We calculate the density of 14 crystals of space group Pmm2 that contain selenium with LDA in SIESTA, one candidate at a time, until one comes within 0.20 g/cm³ of 4.57 g/cm³. The following table gives the mean atomic mass of each candidate, known before the search starts.

```
candidate  mean atomic mass (u)
KTiSeO                    45.48
WMo3Se8                   91.95
PdPtTeSe                 127.02
MgMnTeSe                  71.45
NbWMo2Se8                 91.70
ZnBeTeSe                  70.24
RbTiSeO                   57.08
MgHgTeSe                 107.87
KGaSeO                    50.95
TiMo3Se8                  80.62
MgZnTeSe                  74.06
CsTiSeO                   68.94
CdHgSeS                  106.01
NbW2MoSe8                 99.03
```

The search draws on a trend seen in earlier results for crystals of space group Pmm2 that contain selenium: a higher mean atomic mass mostly comes with a higher density.

We start with KGaSeO, which gives 3.92 g/cm³.

Since we fell short, the next choice is RbTiSeO, with a higher mean atomic mass of 57.08 u. Its result is 3.99 g/cm³.

A linear estimate from the last two results points to a mean atomic mass of roughly 107.87 u. We take MgHgTeSe, at 107.87 u the nearest one left, and obtain 5.91 g/cm³.

From the last two results, a linear estimate gives a mean atomic mass of about 72.42 u. MgMnTeSe, at 71.45 u, is the closest remaining candidate, and the calculation gives 4.25 g/cm³.

The last two results, joined by a straight line, point to a mean atomic mass near 78.47 u. Running TiMo3Se8, whose mean atomic mass of 80.62 u is the nearest among those left, gives 6.83 g/cm³.

Going by a straight line through the last two points, the target should sit at a mean atomic mass of about 72.59 u. The best match still available is MgZnTeSe, with 74.06 u. Its result is 4.52 g/cm³.

This is the crystal we were looking for, and the search ends here.